To find the pressure at which ScTaO4 (Pc) has an effective electron mass of 1.254 mₑ (within 0.006 mₑ), I did a series of PBEsol runs with GPAW. I should mention that I'm limited to 0, 3, 6 and 12 GPa, and runs at any other setting aren't possible.

I started at 0 GPa, which gave 1.240 mₑ. The first run used a setting at one end of the range, and its result was too low. That leaves only the settings on one side, so I tried 6 GPa next, which gave 1.312 mₑ. As the target is bracketed by the runs at 0 GPa and 6 GPa, I chose a point in between, 3 GPa, which gave 1.254 mₑ. That falls within the tolerance, so no further runs were needed.

All the runs are set out below in chronological order.

| pressure (GPa) | electron mass (mₑ) |
|---|---|
| 0 | 1.240 |
| 6 | 1.312 |
| 3 | 1.254 |